**Search over biaxial strain in the (001) plane for a target volume per atom in RbFeF4 (P4/mmm)**

At which biaxial strain in the (001) plane does the volume per atom of RbFeF4 (P4/mmm) come to 16.835 Å³, within 0.040 Å³? We answer this with r2SCAN runs in the unnamed code. We can run the calculations only at 0, +1, +2 and +3 %.

We start at +1 % and get 16.346 Å³. We know that stretching a crystal usually gives it more volume. With the value too low, the next setting is +3 %, and it returns 16.844 Å³. That is within the tolerance. The search takes two runs in total.